Here the task is to find, among 14 films that contain aluminium, a crystal with an ionisation energy of 8.08 eV, within 0.10 eV. The ionisation energy is calculated in CP2K with LDA, candidate by candidate.

The band gap of every candidate is known from previous calculations and is collected in the following table.

| candidate | crystal structure | film | band gap (eV) |
|---|---|---|---|
| Al2PN(11-20) | P3m1 | 8.7 Å | 1.1 |
| AlGa2As3(010) | Imm2 | 18.1 Å | 0.8 |
| Al2Ge2O7(001) | C2/c | 13.7 Å | 3.7 |
| VAlO4(100) | I-4m2 | 3.7 Å | 2.9 |
| AlGa4Sb5(100) | Imm2 | 4.3 Å | 1.0 |
| AlGaSbAs(11-20) | R3m | 8.3 Å | 0.8 |
| AlGaCu2O4(10-10) | P-3m1 | 12.6 Å | 0.9 |
| AlCoO3(0001) | R-3 | 8.6 Å | 1.3 |
| AlGaSbP(11-20) | R3m | 8.2 Å | 0.9 |
| AlGa2N3(010) | Immm | 6.2 Å | 0.3 |
| Al2S3(0001) | R-3c | 8.2 Å | 2.3 |
| Al3AsP2(100) | Pmn2_1 | 5.9 Å | 0.3 |
| AlGaB2N4(11-20) | P3m1 | 7.2 Å | 2.2 |
| AlIn2P3(010) | Cc | 7.0 Å | 1.5 |

The choice of candidates rests on earlier results for films that contain aluminium: in these, a larger band gap usually comes with a higher ionisation energy.

1. AlGa2As3(010) is taken first, with a result of 5.14 eV.
2. This is too low, so a crystal with a larger band gap comes next: Al2Ge2O7(001), with a band gap of 3.7 eV. It gives 8.07 eV.

This crystal is therefore the one sought, and the search ends.